# Uniaxial stress of Ba2HfTiO6 (P4/mmm) as a function of strain along [110] under uniaxial stress

At which strain along [110] under uniaxial stress does the uniaxial stress of Ba2HfTiO6 (P4/mmm) reach 2.579 GPa, within 0.300 GPa? We answer this with r2SCAN calculations in VASP. Only the settings -1, -0.5, +0.5 and +1 % are available for runs.

We start at +0.5 % and obtain 1.399 GPa. So far the result is too low. It is known that more stretching needs more tensile stress, so +1 % is the next setting to try. It gives 2.769 GPa. That is close enough to the target of 2.579 GPa, and no further runs are needed.